At which strain along [110] under uniaxial stress does the minimum direct gap of Ba2TiSnO6 (Fm-3m) come to 4.839 eV, to within 0.004 eV? Calculations with G0W0@PBE in VASP are used to answer this. The crystal structures had been relaxed with HSE06 before these calculations were performed. Calculations are available only at the following settings: -4.5, -3, -1.5 and 0 %.

Starting at −4.5 %, the value obtained is 4.790 eV. At the extreme setting used first, the value was too low. This leaves only the settings on one side to be tried. The run at −1.5 % gives 4.876 eV. The straight line defined by the last two runs meets the target at approximately −2.8 %. The next run is therefore made at −3 %, the nearest available setting, giving 4.839 eV. This value meets the target of 4.839 eV within the tolerance, which concludes the search.